**A search among crystals of two elements for a given mean nearest-neighbour distance: progress report**

Using CHGNet 0.3.0 in the chgnet package, we calculate the mean nearest-neighbour distance of 10 crystals of two elements one at a time until we find one at 2.4432 Å, within 0.0400 Å. To guide the choice, the table gives the mean atomic mass of every candidate, which we already have.

```
candidate    structure  mean atomic mass (u)
SiO2          I4_1/amd                    20
LiAl3       Cu3Au type                    22
MnFe         CsCl type                    55
NiPd              R-3m                    83
Mn2S3             R-3c                    41
Be5Pd            F-43m                    25
Fe3Si       Cu3Au type                    49
RhPb            P6/mmm                   155
BN         zinc blende                    12
NbRh              Pmma                    98
```

Earlier results for crystals of two elements show that those with a higher mean atomic mass mostly have a larger mean nearest-neighbour distance. We use this to guide the choice of candidates. We started with SiO2, which gives 1.7816 Å. This falls short of the target. A candidate with a higher mean atomic mass is needed, and NiPd, with a mean atomic mass of 83 u, gives 2.6265 Å. A straight line through the last two results puts the target at a mean atomic mass of about 69 u. Of the remaining candidates, MnFe (55 u) comes nearest, and it gives 2.4208 Å. This crystal meets the target within the tolerance, so no further candidates were needed after three runs.